The aim is to set the strain along [11-20] under uniaxial stress so that ZnCdTe2 (P3m1) reaches a minimum direct gap of 1.289 eV, to within 0.005 eV. Calculations with HSE06@PBE in GPAW are used for this. Structural relaxation was done first, with PBE, not with the method used for the values here. Only a fixed set of settings is allowed: -3, -2, -1 and 0 %.

At 0 %, the starting point, the value is 1.350 eV.

Starting at an extreme setting gave a value that was too high. Only one direction is now open. The next run uses -1 % and returns 1.323 eV.

On a straight line through the last two results, the target lies at about -2.3 %. At -2 %, the nearest available setting, we get 1.290 eV.

This meets the target of 1.289 eV. We stop here.